**How to pick, from crystals that contain scandium, a crystal with a given Young's modulus**

In this example we have 12 crystals that contain scandium and want to find one whose Young's modulus is 153.8 GPa, within 9.0 GPa. The Young's modulus is calculated for one candidate at a time, using PBEsol in VASP.

Earlier calculations have already provided the volume per atom for every candidate, as shown in the table below.

| candidate | volume per atom (Å³) |
|---|---|
| Sc2AsO (R-3m) | 15.030 |
| ScCu2IN2 (P-6m2) | 14.098 |
| YSc2AlN4 (Pmmm) | 11.335 |
| ScTaFe2 (Heusler) | 13.875 |
| Sc3GeSn (Pm-3m) | 24.377 |
| ScTi2N (P6_3/mmc) | 14.632 |
| Sc2SbAs (P4/mmm) | 22.273 |
| Sc2CuRu (P4/mmm) | 16.165 |
| ScAl2GaN4 (P2/m) | 9.325 |
| Sc4As3P (Pm-3m) | 19.441 |
| LaSc3As4 (Pm-3m) | 22.337 |
| ScF3 (ReO3 type) | 16.320 |

Earlier work on crystals that contain scandium shows a trend that helps here, since a larger volume per atom tends to come with a lower Young's modulus. Following this trend, we can pick the next candidate more sensibly.

To get started, we calculate Sc2AsO and obtain 170.8 GPa.

This is too high, so we next try a crystal with a larger volume per atom: Sc2CuRu, whose volume per atom is 16.165 Å³. It gives 147.6 GPa.

This crystal therefore meets the target of 153.8 GPa within the tolerance, and the search stops after two runs.